Our target is a change in volume per atom of 18.651 %, with a tolerance of 0.400 %. The candidates are 11 arsenic-doped crystals. We compute their changes in volume per atom one by one with SevenNet-l3i5+D3(BJ) in SevenNet.

Before starting, we collect the distance to the site's neighbours of each candidate. These results come from earlier calculations and appear in the table below.

| candidate | crystal structure | defect | mean distance to neighbours (Å) |
|---|---|---|---|
| CuInS2 | P-4m2 | As-doped, cell of 32 atoms | 2.4427 |
| Mg4ZnO5 | C2/m | As-doped, cell of 30 atoms | 2.3504 |
| WMoSe4 | P-6m2 | As-doped, cell of 24 atoms | 2.5280 |
| SrCa4S5 | R-3m | As-doped, cell of 30 atoms | 2.8769 |
| Hf2Se3S | P-3m1 | As-doped, cell of 36 atoms | 2.6966 |
| Se | P3_121 | As-doped, cell of 27 atoms | 2.5225 |
| SnSeS | P3m1 | As-doped, cell of 27 atoms | 2.7108 |
| TiSi3O8 | Immm | As-doped, cell of 36 atoms | 2.2843 |
| Al4Se3S | P3m1 | As-doped, cell of 32 atoms | 2.4247 |
| W4Te3Se5 | P3m1 | As-doped, cell of 36 atoms | 2.5600 |
| Zn2SeS | R3m | As-doped, cell of 28 atoms | 2.3578 |

We can use a trend found in earlier results for arsenic-doped crystals. In these crystals, the change in volume per atom is mostly smaller where the distance to the site's neighbours is larger. That guides our choice.

1. We start with As-doped SnSeS. The calculation gives -0.877 %.
2. We are below the target. We therefore move to a smaller distance to the site's neighbours. The candidate As-doped TiSi3O8 has 2.2843 Å and gives 18.440 %.

This lies within the tolerance. The search therefore stops at this crystal.